Calculations with rev-vdW-DF2 in CP2K were used to determine at which biaxial strain in the (001) plane the band gap of GaInS3 (C2/m) comes to 0.47 eV, within 0.01 eV. The crystal structures used here had been relaxed beforehand with r2SCAN. Runs are available at -0.5, 0, +0.5 and +1 % and at no other settings, which means the setting in question can only be one of these.

The search begins at 0 %, where the result is 0.55 eV. As the result is too high and the direction of change is not yet known, the next run is placed at +1 %, which yields 0.45 eV. The target now lies between the results at 0 % and +1 %, so the next run is made at +0.5 %, between the two, and gives 0.50 eV. Here the search stops short of success: the target 0.47 eV lies between the results for +0.5 % and +1 %, with no setting in between, and neither result is within the tolerance. The closer one is +1 %, at 0.45 eV, and linear interpolation suggests about +0.80 %.